I looked for one of 9 crystals of space group I2_12_12_1 with a band gap of 0.43 eV within 0.05 eV, calculating the candidates one by one with PBEsol in SIESTA 5.4.2. The table below lists each candidate together with its mean atomic mass, known beforehand.

```
candidate  mean atomic mass (u)
ZnSiSbP                    61.5
GaCuTeS                    73.2
ZrSiGeN4                   35.4
SiGePbN4                   52.0
ZnSnBiP                   106.0
GaAgSeS                    72.2
ZnAlPdPt5                 146.8
ScAlGa2P4                  41.9
MgGeAsP                    50.7
```

Among crystals of space group I2_12_12_1, a higher mean atomic mass usually goes with a smaller band gap, at least in earlier results. That steered which candidates I picked.

1. I started with ZnAlPdPt5, which came out at 0.00 eV.
2. With the result too low, I turned to ZnSnBiP, which has a lower mean atomic mass (106.0 u), and obtained 0.00 eV.
3. Being below the target, this pointed towards a lower mean atomic mass, so I took GaCuTeS next, with a mean atomic mass of 73.2 u, and got 0.40 eV.

So this is the crystal in question, and the search ended after three runs.